Selecting from films with (11-20) faces by surface energy

Among 15 films with (11-20) faces, the aim is a surface energy of 1.02 J/m² within 0.05 J/m². Candidates are calculated one after another with SevenNet-l3i5 in SevenNet 0.13.0.

Known values of mean nearest-neighbour distance, from earlier calculations, are collected in the table below for all candidates.

```
candidate	crystal structure	film	mean nearest-neighbour distance (Å)
Cs2PtI3Cl3(11-20)	R3m	16.1 Å	2.76
NaBiTe2(11-20)	R-3m	4.5 Å	2.94
LiNbS3(11-20)	R3c	6.3 Å	2.34
Al3CoCu(11-20)	P3m1	6.1 Å	2.42
GaInSb2(11-20)	P3m1	6.7 Å	2.70
In2CO(11-20)	P3m1	5.6 Å	2.14
LaYAl6(11-20)	P-6m2	6.4 Å	2.84
NaYbS2(11-20)	R-3m	3.9 Å	2.66
Cs2O(11-20)	R-3m	8.5 Å	2.65
NaCrS2(11-20)	R-3m	5.3 Å	2.43
GaP(11-20)	wurtzite	3.9 Å	2.31
TaWN2(11-20)	P3m1	4.5 Å	1.98
FeNiPt(11-20)	P3m1	4.0 Å	2.26
ScInCu2O4(11-20)	P-3m1	4.9 Å	1.90
Cd2PCl(11-20)	R3m	8.6 Å	2.50
```

Guiding the choice is a trend seen in earlier results for films with (11-20) faces: a larger mean nearest-neighbour distance mostly goes with a lower surface energy. First comes Cs2PtI3Cl3(11-20), whose surface energy comes out as 0.03 J/m². This is too low, so a crystal with a smaller mean nearest-neighbour distance comes next: In2CO(11-20), whose mean nearest-neighbour distance is 2.14 Å. It gives 0.99 J/m². The target of 1.02 J/m² is met within the tolerance by this crystal, and no further candidates are needed.